## Matching a chosen volume per atom within crystals that contain lanthanum

Which of 11 crystals that contain lanthanum has a volume per atom of 15.4 Å³, to within 1.0 Å³? The volume per atom is calculated with PBE in the unnamed code, one candidate at a time.

Known in advance for every candidate is its mean atomic mass, given here.

| candidate | mean atomic mass (u) |
|---|---|
| La2FeCo2C (Immm) | 77.26 |
| La2S (P4/mmm) | 103.29 |
| La3Hf2C4 (P6/mmm) | 91.31 |
| La3O2 (Pm-3m) | 89.75 |
| LaTe4 (R3m) | 129.86 |
| LaAgS2 (Pmmn) | 77.72 |
| La2SbAs3 (P6/mmm) | 104.06 |
| La3YO6 (P3m1) | 60.16 |
| LaTe (rock salt) | 133.25 |
| LaTe4 (F-43m) | 129.86 |
| La3RuN4 (P4mm) | 71.73 |

Earlier results suggest a rule for crystals that contain lanthanum. Those with a higher mean atomic mass mostly show a larger volume per atom, and the next candidate is picked accordingly. First candidate: La3RuN4. It gives 21.8 Å³. Too high. The next candidate should have a lower mean atomic mass, so La3YO6 (60.16 u) is tried. It gives 15.9 Å³. This is the crystal that was looked for, so the search ends here.